The question now is which of 11 crystals that contain lithium has a band gap of 3.21 eV, to within 0.20 eV. I calculate the band gap with LDA in ABINIT, one candidate at a time.

Here is the formation energy of each candidate, as found in earlier calculations.

| candidate | structure | formation energy (eV/atom) |
|---|---|---|
| Li4Al3GaC4 | P-43m | -0.1438 |
| LiBO2 | P3m1 | -2.3726 |
| LiTaO3 | P4/mbm | -2.9824 |
| LiAgO | P6_3/mmc | -0.9012 |
| LiBeSb | P4/nmm | -0.2450 |
| Li2TaSbO6 | R3 | -2.5182 |
| Li4AlGa3C4 | P-43m | -0.0127 |
| Li2CuGe | F-43m | -0.3772 |
| LiAlH2CO5 | Imma | -2.1575 |
| LiCdAs | half-Heusler | -0.4934 |
| LiCl | I4/mmm | -1.9665 |

Within crystals that contain lithium, earlier results point to a trend: the formation energy and the band gap mostly move in opposite directions. I choose the next candidate with this in mind. For Li4Al3GaC4, the first candidate, I find 1.03 eV. Since the value lies below the target, I choose a crystal with a lower formation energy. This is LiAgO (-0.9012 eV/atom), which gives 0.00 eV. Contrary to what the rule of thumb suggests, LiAgO is further from the target than before. The formation energy alone does not settle the matter, so I go on. Since the value lies below the target, I choose a crystal with a lower formation energy. This is Li2TaSbO6 (-2.5182 eV/atom), which gives 3.21 eV. That is within the tolerance, so this is the crystal I was looking for.